At what pressure does the volume per atom of TaVSe5 (I4mm) reach 36.415 Å³, to within 0.090 Å³? We answer this with calculations using MACE-MPA-0 in MACE 0.3.16. The choice is restricted to 0, 0.5, 1 and 2 GPa, since these are the only settings at which a run can be made.

The first run, at 0 GPa, gives 37.410 Å³. So far the value is too high. Physics gives a clear hint here: pressure lowers the volume per atom. Following that hint, we move to 1 GPa and obtain 36.428 Å³. We have our answer: 1 GPa, giving 36.428 Å³. It took two runs to get there.